Finding the pressure that gives Pt (fcc) the wanted mean nearest-neighbour distance

For Pt (fcc), I searched for the pressure that gives a mean nearest-neighbour distance of 2.7666 Å, within 0.0009 Å. The runs used EAM in LAMMPS 22 Jul 2025. The runs are limited to 0, 1.5, 3, 4.5 and 6 GPa.

At 0 GPa, the first result is 2.7719 Å. Right now the value is too high. Since pressure usually brings the atoms closer together, I moved to 3 GPa. The value there is 2.7624 Å. From the last two runs, a linear estimate gives about 1.7 GPa. The closest available choice is 1.5 GPa. The result there is 2.7671 Å. That result meets the target within the tolerance. No further runs are needed.